At which biaxial strain in the (010) plane does the volume per atom of Zn3Ag3Sn2 (Pm) equal 18.958 Å³, within 0.010 Å³? The question is answered by r2SCAN calculations in VASP. Results may be obtained at -0.5, 0, +0.5 and +1 %, but not at intermediate or other settings.

The search begins at -0.5 %, where the result is 18.828 Å³. At this stage the result was too low. It is known that stretching a crystal usually gives it more volume. Accordingly, the search moved to +0.5 %, where the calculated value was 18.959 Å³. This result lies within the tolerance, and the search ended.